The question considered is which share of Si replaced by As brings the lattice parameter a of PdPt3Si4 (Pm) to 5.7308 Å, with a tolerance of 0.0200 Å. It is answered by PBE calculations in VASP. Results exist for the settings 0, 6.25, 12.5 and 25 % only. Intermediate settings were not computed.

Starting at 6.25 %, the value obtained is 5.6686 Å. As the result falls short of the target and its dependence is not yet known, a further run is made at 0 %. It gives 5.6470 Å. From the last two points, a linear estimate puts the target at roughly 24.2 %. The nearest setting is 25 %, where the result is 5.7980 Å. On a straight line through the last two results, the target lies at approximately 13.9 %. At 12.5 %, the closest available setting, the value is 5.6863 Å. No setting meets the tolerance. The target of 5.7308 Å lies between the results for the neighbouring settings 12.5 % and 25 %, but neither is close enough. The closer of the two is 12.5 %, with 5.6863 Å. A straight line between the two results reaches the target at about 17.5 %.